# Locating a target volume per atom for CeHf3Si4 (Pm) by scanning the strain along [100] under uniaxial stress

The target is a volume per atom of 18.45 Å³ (within 0.01 Å³) for CeHf3Si4 (Pm). Calculations with r2SCAN in VASP 6.6.1 locate the required strain along [100] under uniaxial stress. Runs are available at -1, -0.5, 0, +0.5 and +1 % and at no intermediate values.

Initially, at 0 %, the value is 18.36 Å³. The value so far is too low. Since stretching a crystal usually gives it more volume, the next run uses +0.5 % and gives 18.40 Å³. The linear estimate from the last two runs is about +1.13 %. At +1 %, nearest to it, the result is 18.45 Å³. The result agrees with the target of 18.45 Å³ within the tolerance, and the search is complete.